The aim here is to find the biaxial strain in the (0001) plane at which the mean nearest-neighbour distance of CdSiN2 (R3m) reaches 1.819 Å, within 0.001 Å. The calculations use LDA in Quantum ESPRESSO. Calculations were possible only at -1, -0.5, 0, +0.5 and +1 %.

At 0 %, the first calculation gives 1.816 Å. The value so far is too low. Since stretching a crystal usually moves its atoms apart, the next setting should lie on the side that corrects this, so we try +1 %, which gives 1.821 Å. From the last two runs, a linear estimate gives about +0.60 %. We take the nearest available setting, +0.5 %, and obtain 1.818 Å. That is close enough to the target of 1.819 Å, and the search stops after three runs.